The minimum optical phonon frequency of NbAl6W (P4/mmm) is to be brought to 138.46 cm⁻¹, within 0.90 cm⁻¹, by choosing the pressure. Calculations use r2SCAN in the unnamed plane-wave code. Only the settings 0, 4, 8, 12 and 16 GPa are available for calculation.

The search starts at 8 GPa, which gives 135.97 cm⁻¹.

The value is too low. The direction is not yet known, so a further run is made at 12 GPa. It yields 140.43 cm⁻¹.

The results for 8 GPa and 12 GPa lie on either side of the target of 138.46 cm⁻¹. These two settings are neighbours in the available set. Both results miss the tolerance. The nearer one belongs to 12 GPa and equals 140.43 cm⁻¹. The target would be reached at about 10.2 GPa on a straight line between them.